Which of 16 crystals of space group P-6m2 has a maximum zone-centre phonon frequency without LO shift of 469.2 cm⁻¹, within 20.0 cm⁻¹? To answer this, the maximum zone-centre phonon frequency without LO shift was calculated for one candidate at a time with r2SCAN+rVV10 in the unnamed plane-wave code. Listed below is the bulk modulus for each candidate, as known from earlier calculations.

| candidate | bulk modulus (GPa) |
|---|---|
| ZrWTe2S2 | 42 |
| BN | 146 |
| WMoSe4 | 51 |
| Sc5AlN6 | 178 |
| W3MoO8 | 118 |
| W3MoS8 | 60 |
| RbPb2AsBr2 | 32 |
| WMoTe4 | 40 |
| ScAlIn2O6 | 190 |
| ZrMoS4 | 49 |
| WMoSe2S2 | 55 |
| WMoO4 | 117 |
| Y2ScAlO6 | 177 |
| Ni2SeS | 140 |
| ScAlGa2O6 | 203 |
| CrMoS4 | 56 |

For crystals of space group P-6m2, earlier results indicate that the maximum zone-centre phonon frequency without LO shift is mostly higher where the bulk modulus is higher. This relation was used to choose candidates.

1. First in line is Y2ScAlO6, yielding 853.0 cm⁻¹.
2. As the value is above the target, WMoO4 is chosen next for its lower bulk modulus of 117 GPa, and it gives 749.5 cm⁻¹.
3. The value lies above the target. The search therefore moves to W3MoS8, whose bulk modulus of 60 GPa is lower, and obtains 472.6 cm⁻¹.

This matches 469.2 cm⁻¹ within the tolerance, and the search ends with this crystal.